Calculations with PBE, run in Quantum ESPRESSO, were set up to find the pressure at which the minimum direct gap of ZrHfSnO6 (P3m1) reached 3.218 eV, give or take 0.010 eV. Only a fixed set of settings was available for the simulations: 0, 5, 10 and 15 GPa.

A first calculation at 0 GPa yielded 3.022 eV. An extreme setting opened the search and produced a value below the target. The next step therefore went the only way left, to 10 GPa, where the result was 3.190 eV. The change was in the right direction but too small, so 15 GPa was tried next and gave 3.263 eV. Neither of the two neighbouring settings, 10 GPa and 15 GPa, gave a result within the tolerance, even though 3.218 eV lay between their values. The best of them was 10 GPa, with 3.190 eV. A straight line between the two results met the target at roughly 11.9 GPa.